This section determines, by PBE+D3(BJ) calculations in VASP 6.6.1, the biaxial strain in the (010) plane that brings the in-plane stress of TaWMo2Se8 (Pmm2) to -6.00 GPa within 0.50 GPa. Runs can be performed at -2.4, -1.2, +1.2 and +2.4 %, and at no other setting.

At -1.2 % the calculation yields -2.74 GPa. Present result: too high. Relevant relation: more stretching needs more tensile stress. Next setting: -2.4 %. Result at -2.4 %: -5.70 GPa. The deviation from -6.00 GPa is within the tolerance. The search is complete after two runs.